### Screening films with (110) faces that contain nitrogen by ionisation energy

We searched 10 films with (110) faces that contain nitrogen for one with an ionisation energy of 4.5 eV, within 0.2 eV, computing the ionisation energy of each candidate in turn with HSE06@PBE in GPAW 26.7.0. All structures were relaxed with PBE before these calculations.

The band gap of every candidate is available from earlier calculations and is collected here.

| candidate | crystal structure | film | band gap (eV) |
|---|---|---|---|
| LiNO2(110) | Imm2 | 13.9 Å | 4.02 |
| NbN(110) | I4_1md | 7.2 Å | 0.45 |
| NbNO(110) | I4_1md | 9.7 Å | 3.05 |
| Ca3BN3(110) | P4/mmm | 7.6 Å | 1.86 |
| Ge2N2O(110) | Imm2 | 11.8 Å | 2.91 |
| BN(110) | zinc blende | 5.1 Å | 4.06 |
| AlN(110) | zinc blende | 7.8 Å | 3.53 |
| Al2Ga3N5(110) | – | 8 Å, Al at the surface | 2.67 |
| MgHfN2(110) | I-42d | 5.1 Å | 2.24 |
| GaN(110) | zinc blende | 8.0 Å | 2.55 |

Earlier results for films with (110) faces that contain nitrogen show that those with a larger band gap mostly have a higher ionisation energy, which guides the choice among these candidates.

1. The first candidate is AlN(110), whose ionisation energy comes out as 6.4 eV.
2. Since the result is too high, we chose MgHfN2(110), whose band gap is smaller at 2.24 eV, and obtained 4.6 eV.

The result falls within the tolerance, so this is the crystal the search was looking for.